# Strain along [111] under uniaxial stress as a route to a target transverse strain in Sc3SnB (Pm-3m)

At which strain along [111] under uniaxial stress does the transverse strain of Sc3SnB (Pm-3m) reach −0.209 %, within 0.040 %? Calculations with PBE in VASP answer this. A run can be set up at -2, -1, +1 and +2 %, but not at any other setting.

The search starts at −2 %. The result is 0.438 %. So far the result is too high. It is known that a crystal that is stretched in one direction usually shrinks across it. This points to −1 % as the next setting, which gives 0.214 %.

Drawing a straight line through the last two results puts the target near +0.9 %. The next run is at +1 %, the nearest setting available, and gives −0.206 %. This is within the tolerance, and the search ends after three runs.